Among 12 films with (110) faces, one with a surface energy of 1.876 J/m², within 0.080 J/m², is sought. Each candidate gets its own PET-OMat-S calculation in UPET. The candidates, with mean nearest-neighbour distance as known from earlier calculations:

```
candidate        crystal structure    film  mean nearest-neighbour distance (Å)
HfTiNi2Sn2(110)             Pmn2_1   7.6 Å                               2.5116
Co(110)                        fcc   7.5 Å                               2.3912
CrCoIrPb(110)                F-43m   6.7 Å                               2.5293
MgCd(110)                     Pmma   6.9 Å                               3.0174
MnZnPd2(110)                  Pmmm   9.0 Å                               2.6415
Al2NiAgRu(110)                I4mm   6.3 Å                               2.5161
Pb3TeSe2(110)               I4/mmm   6.2 Å                               2.8992
GaCuS2(110)                  I-42d   5.6 Å                               2.2479
TiMoSi4(110)                  F222   6.1 Å                               2.4450
Fe3Co2Ni(110)               P4/mmm   4.1 Å                               2.3714
EuB6(110)                    Pm-3m  14.6 Å                               1.8665
NiPtSi(110)                  I-4m2   9.8 Å                               2.3635
```

Earlier results for films with (110) faces show that those with a larger mean nearest-neighbour distance mostly have a lower surface energy. This guides the choice.

Fe3Co2Ni(110) is calculated first and gives 2.048 J/m². That is too high, so the next candidate should have a larger mean nearest-neighbour distance: TiMoSi4(110), with 2.4450 Å, which gives 2.339 J/m². TiMoSi4(110) breaks the rule of thumb: its result lies further from the target. The mean nearest-neighbour distance does not settle everything, and the search continues. Since the value is too high, MnZnPd2(110) is tried next for its larger mean nearest-neighbour distance of 2.6415 Å. It gives 1.166 J/m². A linear estimate from the last two results points to a mean nearest-neighbour distance near 2.5226 Å. The closest remaining candidate is Al2NiAgRu(110), at 2.5161 Å, which gives 1.642 J/m². Linear estimate from the last two results: a mean nearest-neighbour distance of about 2.4545 Å. Next is HfTiNi2Sn2(110) (2.5116 Å), the closest left, with 1.916 J/m². This is the crystal sought, and the search ends.